We seek, among 11 crystals of space group Cc, a crystal with a minimum direct gap of 3.2 eV. A deviation of 0.1 eV is accepted. Each candidate is calculated separately with HSE06, using VASP 6.6.1. Before these calculations, all structures were relaxed with PBEsol. Each candidate is listed with its mean atomic mass, which is known beforehand.

```
candidate  mean atomic mass (u)
Ga2S3                      47.1
LiAgSe3C                   60.6
BaAsBr                     97.4
In2S3                      65.2
Ag2GeS3                    64.1
Al2S3                      30.0
BiSbSe3                   113.5
Si2GeN4                    26.4
HfSi2N4                    41.5
Cu2SnS3                    57.0
AlAgSeS                    61.5
```

Among crystals of space group Cc, a higher mean atomic mass mostly goes with a smaller minimum direct gap. We use this to guide the search.

1. We begin with AlAgSeS. The result is 2.6 eV.
2. The result lies below the target. We therefore turn to a crystal with a lower mean atomic mass: Ga2S3, at 47.1 u. Its value is 3.0 eV.
3. The last two results define a straight line. It reaches the target at a mean atomic mass of about 39.9 u. Among those left, HfSi2N4 is closest, at 41.5 u, and gives 3.2 eV.

With this result the target is met. The search ends here.